## The thickness of a film with (010) faces needed for a chosen work function in Zr2HfTiN2 (Amm2)

Target: a work function of 3.581 eV for Zr2HfTiN2 (Amm2), with a tolerance of 0.010 eV. We vary the thickness of a film with (010) faces and calculate each case with PBEsol in VASP 6.6.1. The available runs are at 3.8, 7.6, 11.4 and 15.2 Å only.

The first calculation is at 11.4 Å, and it gives 3.383 eV.

That is too low. One run does not tell us which way to go, so we try 3.8 Å next and get 3.585 eV.

The result matches 3.581 eV within the tolerance, which ends the search after two runs.